Setting the band gap of ZnTe (wurtzite) by variation of thickness of a film with (11-20) faces

For ZnTe (wurtzite), the thickness of a film with (11-20) faces is varied until the band gap comes to 2.06 eV within 0.02 eV. Method: PBE, program: GPAW. No settings other than 4.4, 6.5, 8.7 and 10.9 Å can be run.

At 4.4 Å, 2.69 eV is obtained. The first run was made at an end of the available range and gave a value that was too high, so only settings on one side remain. 8.7 Å was run next and gave 2.02 eV. Since the target falls between the values at 4.4 Å and 8.7 Å, a run at 6.5 Å follows. Result: 2.06 eV. The value is within the tolerance, and the search was stopped here, after three runs.